Pressure as a control parameter for the band gap of AlGaB2N4 (P-6m2)

The pressure at which the band gap of AlGaB2N4 (P-6m2) reaches 4.47 eV, within 0.01 eV, was determined from PBE0@PBE calculations performed with GPAW. All calculations were performed on geometries previously relaxed with PBE+D3(BJ). Only the settings 0, 1, 2 and 4 GPa could be sampled in the calculations.

A first run at 0 GPa gave 4.37 eV.

The first run was performed at an end of the range of settings and fell short of the target. The remaining candidates therefore lay on one side only, and the calculation was repeated with 2 GPa, giving 4.42 eV.

A linear estimate based on the last two results places the target near 4.0 GPa. The closest available setting is 4 GPa, at which 4.47 eV was obtained.

This result agrees with the target within the tolerance, so that no further runs were required.